We look for the biaxial strain in the (001) plane that brings the mean nearest-neighbour distance of AgHgAsS3 (Cc) to 2.322 Å. A deviation of 0.001 Å is allowed. The method is PBEsol, in VASP 6.6.1. Runs are possible only at -4.5, -3, -1.5 and 0 %.

The calculation at 0 % comes first. It gives 2.349 Å. So far the value is too high. Since stretching a crystal usually moves its atoms apart, we move to -1.5 %. The result is 2.338 Å. Draw a straight line through the last two results. It meets the target near -3.7 %. So the next run is at -3 %, which gives 2.329 Å. A linear estimate from the last two runs gives about -4.2 %. The closest setting we can use is -4.5 %. The result is 2.322 Å. This is within the tolerance. The search ends.